For BaAlSiH (P3m1), the biaxial strain in the (0001) plane is sought at which the density equals 4.04 g/cm³, with a tolerance of 0.01 g/cm³. The values are obtained from calculations with PBEsol in the unnamed plane-wave code. Only the settings -2.4, -1.6, -0.8 and 0 % are accessible to calculation.

The starting point is 0 %, which gives 3.96 g/cm³. The result so far is too low. The relation that stretching a crystal usually lowers its density determines the side on which the search continues, and the calculation at −0.8 % yields 3.99 g/cm³. A straight line fitted to the last two values meets the target at approximately −2.13 %. The run at −2.4 %, the setting closest to this estimate, returns 4.07 g/cm³. A straight line through the last two runs reaches the target at about −1.80 %. The nearest available setting is −1.6 %, which gives 4.03 g/cm³. With this result the target of 4.04 g/cm³ is met within the tolerance, and the search is complete.